The aim is to identify, from 9 crystals that contain titanium, a crystal whose maximum zone-centre phonon frequency without LO shift equals 530.6 cm⁻¹ with a tolerance of 20.0 cm⁻¹. Candidates are calculated one after another with revPBE in SIESTA 5.4.2. The volume per atom of each candidate, known from earlier calculations, is listed below.

```
candidate           volume per atom (Å³)
TiVGe4 (F222)                      16.06
HfTiN2 (P4/mmm)                    10.97
TiTaC2 (P4/mmm)                    10.87
TiPt (CsCl type)                   16.36
TiNi (CsCl type)                   13.88
TiAl (P4/mmm)                      16.52
TiH2 (I4/mmm)                       7.33
TiAlCoNi (Pmmm)                    12.89
Ba2TiPbO6 (P4/mmm)                 15.07
```

Among crystals that contain titanium, previous calculations show that a larger volume per atom generally accompanies a lower maximum zone-centre phonon frequency without LO shift. The selection is informed by this correlation.

1. For the first candidate, TiVGe4, the calculated maximum zone-centre phonon frequency without LO shift is 296.2 cm⁻¹.
2. With the value too low, a smaller volume per atom is sought, and TiNi (13.88 Å³) is selected. It returns 206.1 cm⁻¹.
3. The result for TiNi moved away from the target, contrary to the rule of thumb, indicating that the volume per atom alone does not determine the outcome. The search therefore continues. Since the result lies below the target, the next candidate should have a smaller volume per atom. The choice is HfTiN2 (10.97 Å³), giving 529.1 cm⁻¹.

This crystal thus satisfies the target, and the search ends after three runs in total.